At which strain along [0001] under uniaxial stress does ZrSiC2 (R3m) attain a mean nearest-neighbour distance of 1.978 Å, to within 0.001 Å? This was determined from r2SCAN calculations performed with the unnamed code. Calculations are available only at the following settings: 0, +0.75, +1.5 and +2.25 %.

At 0 %, the calculation gives 1.973 Å. Because stretching a crystal usually moves its atoms apart, a value that is too low indicates on which side the target lies. The next run was therefore made at +0.75 % and yielded 1.978 Å. This lies within the tolerance of the target value, and the search therefore stops here.